At which pressure does the maximum zone-centre phonon frequency without LO shift of TiC (rock salt) come to 505 cm⁻¹? The tolerance is 2 cm⁻¹. To answer this, I ran PET-OMat-S calculations in UPET. Results can be computed for 0, 4, 8 and 12 GPa, but not for any other setting.

At 4 GPa, the first run gives 485 cm⁻¹.

So far the value is too low. A single run cannot show the direction. The next run is at 8 GPa. It gives 500 cm⁻¹.

The last change helped, but the target is still not met. The next setting, 12 GPa, goes further in the same direction. It gives 511 cm⁻¹.

The target of 505 cm⁻¹ cannot be met with the available settings. It lies between the results of the neighbours 8 GPa and 12 GPa. Both results are outside the tolerance. The nearest is 8 GPa, at 500 cm⁻¹. The target would be reached at about 9.8 GPa on a straight line between them.